# Selection of a crystal from crystals that contain aluminium by its mean nearest-neighbour distance

We search among 12 crystals that contain aluminium for a crystal with a mean nearest-neighbour distance of 2.402 Å, within 0.030 Å. We calculate the mean nearest-neighbour distance for one candidate at a time with PET-OMat-S+D3(BJ) in UPET. The table below lists the mean atomic mass, which we know in advance for all candidates.

```
candidate      structure  mean atomic mass (u)
Y3Al3Sb2N8            Pm                    44
AlB3P4             P-6m2                    23
Y2Al3BN6              Cm                    29
AlGa2InBi2As2         Pm                   106
AlGaTeSe              Pm                    76
Sc2AlN3           I4/mmm                    26
Al3Ga3WO12            R3                    35
Al3Ga2InSb6           Pm                    89
AlIn2N3           Cmc2_1                    50
Al2Ge4O11            P-1                    31
ScAlInN3            C2/m                    38
Al4SbAs3           P-43m                    57
```

For crystals that contain aluminium, a higher mean atomic mass mostly goes with a larger mean nearest-neighbour distance in earlier results. We use this trend to choose the next candidate.

For Al2Ge4O11, the first candidate, the calculation gives 1.752 Å. Since the result is too low, the next candidate has a higher mean atomic mass. Al3Ga2InSb6 (89 u) gives 2.672 Å. From a straight line through the two most recent results, the target corresponds to a mean atomic mass of about 72 u. The closest remaining crystal is AlGaTeSe (76 u), with a result of 2.515 Å. The value exceeds the target. We therefore choose Al4SbAs3, whose mean atomic mass is lower at 57 u, and obtain 2.494 Å. To bring the value down, we move to AlIn2N3, which has a lower mean atomic mass (50 u). Its result is 1.985 Å. After five runs, we close the search without a suitable crystal. To meet the target of 2.402 Å, the crystal needs a mean atomic mass between 50 u and 57 u according to the data and the search rule. No remaining candidate falls in this interval, and Al4SbAs3 comes closest at 2.494 Å.